Which of 16 crystals of the CsCl type has a mean nearest-neighbour distance of 2.57 Å, within 0.02 Å? Candidates are calculated one at a time with SevenNet-0 in SevenNet.

The table lists the mean atomic mass of the candidates, which is already available.

```
candidate,mean atomic mass (u)
ScAg,76.4
HfPt,186.8
HfCo,118.7
TiRh,75.4
PtSi,111.6
GaNi,64.2
GdCu,110.4
RhRu,102.0
MnPd,80.7
WMo,139.9
FeRu,78.5
NbMo,94.4
ZrIr,141.7
InSn,116.8
TiIr,120.0
TiCo,53.4
```

Earlier results for crystals of the CsCl type show that those with a higher mean atomic mass mostly have a larger mean nearest-neighbour distance. This was used to guide the choice.

1. Starting with GdCu, the calculated mean nearest-neighbour distance is 3.04 Å.
2. Since the value is too high, the next candidate should have a lower mean atomic mass. TiCo (53.4 u) is chosen and gives 2.58 Å.

This is the crystal being searched for, and the search ends after two runs.